**Biaxial strain in the (0001) plane required for a target maximum zone-centre phonon frequency without LO shift of CaMgC2O6 (R-3)**

At which biaxial strain in the (0001) plane does the maximum zone-centre phonon frequency without LO shift of CaMgC2O6 (R-3) reach 1458 cm⁻¹, within 1 cm⁻¹? Calculations with PBEsol in VASP 6.6.1 answer this. The accessible settings are limited to -3.6, -2.4, -1.2 and 0 %.

Starting at 0 % gives 1441 cm⁻¹. The first run used an extreme setting and gave a value that is too low, which leaves settings on one side only. The next is −1.2 %, giving 1450 cm⁻¹.

A linear estimate from the last two runs puts the target near −2.3 %. The closest setting available is −2.4 %, which gives 1458 cm⁻¹. This meets the target within the tolerance, and no further runs are needed.